This section locates the biaxial strain in the (001) plane at which the calculated density of ZrAl3 (I4/mmm) equals 4.153 g/cm³, within 0.010 g/cm³. All runs use r2SCAN in VASP 6.6.1. Runs can be carried out only at 0, +1.5, +3 and +4.5 %, with no intermediate settings.

The search begins at +4.5 %, with a result of 3.884 g/cm³.
The value obtained so far is too low. It is known that stretching a crystal usually lowers its density, so the search moves to +3 % and obtains 3.970 g/cm³.
The last two results, joined by a straight line, meet the target at roughly -0.2 %. At 0 %, the nearest setting, the calculation yields 4.155 g/cm³.
No further adjustment is required, as this result meets the tolerance.